The goal is to find, among 8 crystals of two elements, one with a transverse speed of sound of 3.831 km/s to within 0.100 km/s. We compute the transverse speed of sound candidate by candidate, using rigid-ion Morse in LAMMPS. What we have to start with is the mean atomic mass of each one:

```
candidate,structure,mean atomic mass (u)
TiO2,Fd-3m,26.62
CoO,rock salt,37.47
SrO,NiAs type,51.81
TiO2,rutile,26.62
BaO,rock salt,76.66
BaO,NiAs type,76.66
Sc2O3,R-3c,27.58
ZnO,P4_2/mnm,40.69
```

Because earlier results for crystals of two elements show a higher mean atomic mass mostly paired with a lower transverse speed of sound, the mean atomic mass guides which candidate to try. Our first calculation is for SrO, which comes to 2.756 km/s. This undershoots. The search turns to CoO, whose mean atomic mass is lower at 37.47 u. The result is 3.808 km/s. Here we have it: this crystal is the one we wanted.